The goal is a crystal with a band gap of 0.412 eV, within 0.100 eV. The candidates are 11 single layers that contain iodine. We compute them one after another with PBE in SIESTA 5.4.2. For each candidate, the mean nearest-neighbour distance is known from previous calculations. These values are shown below.

| candidate | mean nearest-neighbour distance (Å) |
|---|---|
| La2IBrN2 | 2.33 |
| Zn2PI | 2.45 |
| CdI2 | 3.05 |
| Co2I3Cl | 2.63 |
| CrI2 | 2.77 |
| CaI2 | 3.16 |
| HgI2 | 3.07 |
| MgI2 | 2.97 |
| Sc2C2IBr | 2.12 |
| FeI2 | 2.83 |
| CoPd5I2 | 2.72 |

The choice of candidates follows a trend in earlier results for single layers that contain iodine. There, a larger mean nearest-neighbour distance mostly comes with a larger band gap.

We start with Sc2C2IBr, which gives 0.000 eV. The result is too low. We therefore pick a crystal with a larger mean nearest-neighbour distance: Zn2PI, at 2.45 Å. It gives 1.413 eV. A linear estimate from the last two results suggests a mean nearest-neighbour distance near 2.22 Å. The closest remaining candidate is La2IBrN2, with 2.33 Å. Its result is 0.726 eV. A total of three runs did not yield the wanted crystal. The search rule, together with these results, points to a mean nearest-neighbour distance between 2.12 Å and 2.33 Å. None of the untried candidates has a mean nearest-neighbour distance within these bounds. The result closest to the target was that of La2IBrN2, at 0.726 eV.